**Biaxial strain in the (0001) plane as a control parameter for the band gap of MgZnO2 (R-3m)**

Calculations with LDA in FLEUR MaX-R8.1 are used to locate the biaxial strain in the (0001) plane at which MgZnO2 (R-3m) has a band gap of 2.84 eV, within 0.01 eV. The geometries had been optimized with PBEsol prior to the calculations reported here. Calculations are available only at -4.5, -3, -1.5 and 0 %.

The initial run is made at 0 % and gives 2.60 eV. A value that is too low at the extreme setting of the range leaves only one direction open. The search continued with -1.5 % and obtained 2.70 eV. From a linear estimate through the last two points, the target lies at about -3.6 %. The next run therefore uses -3 % and gives 2.78 eV. A straight line through the previous two results crosses the target at about -4.1 %. Taking the nearest available setting, -4.5 %, yields 2.84 eV. With this result inside the tolerance, the search is complete.